# Screening films with (11-20) faces that contain sulfur for a given minimum direct gap

A minimum direct gap of 0.780 eV, within 0.080 eV, is the target. The 14 candidates are films with (11-20) faces that contain sulfur, and each is calculated individually with PBEsol in VASP 6.6.1. The table below lists the mean nearest-neighbour distance for each candidate. The values come from earlier calculations.

| candidate | crystal structure | film | mean nearest-neighbour distance (Å) |
|---|---|---|---|
| ZnHgS2(11-20) | P3m1 | 7.9 Å | 2.3302 |
| Cd5Te2SeS2(11-20) | R3m | 6.5 Å | 2.5631 |
| CaMgS2(11-20) | R-3m | 5.7 Å | 2.5796 |
| NaBiSeS(11-20) | R3m | 6.1 Å | 2.6910 |
| Mg3Te2S(11-20) | P3m1 | 4.4 Å | 2.5479 |
| ScInTeS(11-20) | – | 7 Å, Te at the surface | 2.6789 |
| MgCdS2(11-20) | P3m1 | 6.1 Å | 2.4182 |
| MgCdSeS(11-20) | P3m1 | 10.4 Å | 2.4763 |
| Zn3Te2S(11-20) | P3m1 | 6.2 Å | 2.4332 |
| MgS2(11-20) | R-3m | 3.9 Å | 2.2012 |
| MgCd3Te2S2(11-20) | R3m | 8.7 Å | 2.5663 |
| Cd2Pb3Te2S3(11-20) | R3m | 6.3 Å | 2.6890 |
| LiYS2(11-20) | R-3m | 7.7 Å | 2.4831 |
| SnPbTeS(11-20) | R3m | 6.5 Å | 2.7232 |

Among films with (11-20) faces that contain sulfur, a larger mean nearest-neighbour distance mostly goes with a smaller minimum direct gap, as earlier results show. The search uses this to choose the next candidate.

Beginning with MgCdS2(11-20), the calculated minimum direct gap is 2.577 eV. Since the result is too high, SnPbTeS(11-20) is chosen next for its larger mean nearest-neighbour distance of 2.7232 Å. It yields 0.538 eV. Line through the last two results: mean nearest-neighbour distance ≈ 2.6870 Å. Nearest candidate left is Cd2Pb3Te2S3(11-20) at 2.6890 Å. It gives 0.384 eV. Contrary to expectation, Cd2Pb3Te2S3(11-20) lies further from the target. This shows that the mean nearest-neighbour distance alone does not decide the outcome. Since the result is too low, CaMgS2(11-20) is chosen next for its smaller mean nearest-neighbour distance of 2.5796 Å. It yields 1.476 eV. A straight line through the last two points indicates a mean nearest-neighbour distance of about 2.6493 Å, and ScInTeS(11-20), whose mean nearest-neighbour distance of 2.6789 Å is the nearest among the rest, returns 0.787 eV. This value is within the tolerance. The search thus ends after five runs with this crystal.